For AlB5N6 (R32), a band gap of 3.73 eV is wanted, with a tolerance of 0.01 eV. The strain along [11-20] under uniaxial stress is changed from run to run, and the band gap is calculated each time with PBE+D3(BJ) in VASP. It should be kept in mind that runs are possible at -1.6, -0.8, 0, +0.8 and +1.6 % and at no other settings.

First, the calculation is run at 0 %, giving 3.77 eV.
The result is too high, but with only one run it is not known which way the setting should be changed. A second run is therefore made at −0.8 %, and 3.79 eV is obtained.
If a straight line is drawn through the last two results, the target is reached at about +1.60 %. The run is made at the nearest available setting, +1.6 %, and gives 3.73 eV.
The result is close enough to the target, 3.73 eV, and no further runs are needed. In total, three runs were made.